Question: which of 10 crystals of three elements has a formation energy of -0.42 eV/atom, within 0.07 eV/atom? The formation energy is calculated with PBEsol in VASP 6.6.1, one candidate at a time. Earlier calculations give the following values of the mean nearest-neighbour distance for the candidates.

| candidate | structure | mean nearest-neighbour distance (Å) |
|---|---|---|
| Mg2AgSn2 | I4_1/amd | 2.81 |
| Zr3Hf4N7 | R-3m | 2.24 |
| MgGa2C2 | P-6m2 | 2.02 |
| RbNbO3 | Amm2 | 2.08 |
| VInO4 | P-42_1m | 1.87 |
| CuAuSn2 | P-3m1 | 2.66 |
| RhIrO4 | Cmmm | 1.95 |
| Al2CoCu | P2_1 | 2.39 |
| TaNb3Sb4 | Pmm2 | 2.77 |
| MgMn3S4 | P-4m2 | 2.34 |

In earlier results for crystals of three elements, mean nearest-neighbour distance and formation energy mostly rise together, with a larger mean nearest-neighbour distance corresponding to a higher formation energy. Candidates are chosen accordingly. Run 1: Zr3Hf4N7, formation energy -1.98 eV/atom. Too low. Moving to a larger mean nearest-neighbour distance, Mg2AgSn2 (2.81 Å) is calculated next and gives -0.12 eV/atom. From the last two results, a linear estimate places the target at a mean nearest-neighbour distance of about 2.72 Å. The candidate nearest to this is TaNb3Sb4, with a mean nearest-neighbour distance of 2.77 Å. It gives -0.16 eV/atom. This is too high, so a crystal with a smaller mean nearest-neighbour distance is next: CuAuSn2, with a mean nearest-neighbour distance of 2.66 Å. It gives -0.15 eV/atom. For CuAuSn2 the value departs from the target despite its mean nearest-neighbour distance. Factors other than mean nearest-neighbour distance play a role, and the search goes on. Since the result exceeds the target, the search turns to Al2CoCu, whose mean nearest-neighbour distance is smaller, at 2.39 Å. Its result is -0.39 eV/atom. This crystal satisfies the tolerance for the target value -0.42 eV/atom, which ends the search after five runs.